The aim of this search is to find the share of O replaced by F at which the lattice parameter c of Si3GeO8 (C2/m) reaches 4.301 Å, within 0.006 Å. Each setting is checked by a calculation with r2SCAN in the unnamed plane-wave code. Calculations are limited to a fixed set of settings, namely 0, 4.17, 6.25 and 12.5 %.

A first calculation at 4.17 % yields 4.283 Å. Because the result is too low and one run cannot tell which way to go, 12.5 % is tried as a second setting, giving 4.373 Å. The linear estimate from the last two runs is about 5.8 %. Taking the nearest available setting, 6.25 %, the calculation gives 4.302 Å. With this, the target of 4.301 Å is met within the tolerance, and no further runs are needed.

The table below lists every run described above, in the order in which it was made.

| share replaced (%) | c (Å) |
|---|---|
| 4.17 | 4.283 |
| 12.5 | 4.373 |
| 6.25 | 4.302 |